This search looks for the thickness of a hydrogen-capped film with (111) faces that brings the minimum direct gap of C (diamond) to 3.309 eV within 0.030 eV, using VASP with HSE06. Structure relaxation was done in an earlier step, using PBEsol. Calculations are possible at 4.1, 8.2, 12.3 and 16.4 Å, and at no other settings.

We start at 16.4 Å and get 3.241 eV. With the first run at the end of the range already too low, every remaining candidate lies on one side. The workflow picks 8.2 Å and obtains 3.538 eV. With the target bracketed by 8.2 Å and 16.4 Å, we pick 12.3 Å from the range between them and obtain 3.324 eV. This meets the target within the tolerance. The search took three runs in total.